**Finding the biaxial strain in the (001) plane at which GaAs (zinc blende) reaches a given band gap**

Runs with PBE in Elk were made to find the biaxial strain in the (001) plane at which GaAs (zinc blende) had a band gap of 0.607 eV, within 0.020 eV. These calculations started from structures that had already been relaxed with PBEsol. Only the settings -3, -1.5, 0 and +1.5 % were available for the runs.

At 0 %, the first run gave 0.491 eV. The value was below the target. Since one run gave no direction, a second run followed at -3 %, giving 0.607 eV. The result lay close enough to the target of 0.607 eV, so the search stopped here.